Question: which of 11 crystals of space group C222 reaches a mean nearest-neighbour distance of 1.956 Å, within 0.010 Å? I compute candidates one by one using PET-OMat-S in UPET. Known values of the mean atomic mass for the candidates:

```
candidate      mean atomic mass (u)
ZnCoSn8                         107
TiAl8Cu3                         38
Al3As2P                          44
Cr2MoPb6                        160
Ti2TaVSi4Ge4                     61
Si11Ge                           32
Zr2CoNi2RuSi4                    57
TiCr2Ge6                         65
Ti2NbMoSi8                       42
ZrTi2VO8                         30
ZrHf2TaSi8                       71
```

Earlier results for crystals of space group C222 show that those with a higher mean atomic mass mostly have a larger mean nearest-neighbour distance. I use this to guide the choice.

I start with Cr2MoPb6, which gives 3.010 Å. The result is above the target. Next is ZrTi2VO8, whose mean atomic mass is lower at 30 u. It gives 1.956 Å. The result is close enough to 1.956 Å. I take this crystal as the answer.